A search for formation energy among crystals that contain tantalum

Which of 10 crystals that contain tantalum has a formation energy of -0.89 eV/atom, within 0.05 eV/atom? The formation energy is calculated with PBE in VASP 6.6.1, one candidate at a time.

The mean atomic mass of each candidate is already known and is listed below.

```
candidate,mean atomic mass (u)
TaInO4 (Cmmm),60.0
Ti3TaC4 (Pm-3m),46.6
Ta5VB4 (P-3m1),99.9
TaNb3Ge2Se2 (C2),95.4
ZrTiTa2Si3Ge (Pm),82.2
TaFeSn2O6 (P4/mmm),57.0
TaZnN2 (P-6m2),68.6
TaVN2 (Pmm2),65.0
TaCr2W2 (I4/mmm),130.5
TaNb2CO2 (Cm),68.5
```

For crystals that contain tantalum, earlier data suggest the mean atomic mass and the formation energy mostly rise together: a higher mean atomic mass usually means a higher formation energy. This steers the search.

The first candidate is TaZnN2, with a formation energy of -0.40 eV/atom. Too high, so the next pick has a lower mean atomic mass. That is Ti3TaC4, at 46.6 u, and it comes out at -0.89 eV/atom. This is the crystal we were looking for, found after two runs.